Finding the strain along [111] under uniaxial stress for a target density in BAs (zinc blende)

We look for the strain along [111] under uniaxial stress at which BAs (zinc blende) has a density of 5.109 g/cm³. A deviation of up to 0.009 g/cm³ is accepted. The calculations use PBE+D3(BJ) in VASP. Calculations are available only at 0, +1.5, +3 and +4.5 %.

We begin with a run at 0 %. This gives 5.241 g/cm³. The current value is too high. From physics, stretching a crystal usually lowers its density. The search therefore moves to +1.5 %. This run gives 5.178 g/cm³. The last two runs define a straight line. That line meets the target at about +3.1 %. The next run is at the nearest available setting, +3 %, and gives 5.114 g/cm³. This value is close enough to 5.109 g/cm³. The search ends after three runs.

All runs from this section appear in the table below. They are given in the order in which they were made.

```
strain (%)  density (g/cm³)
0                     5.241
1.5                   5.178
3                     5.114
```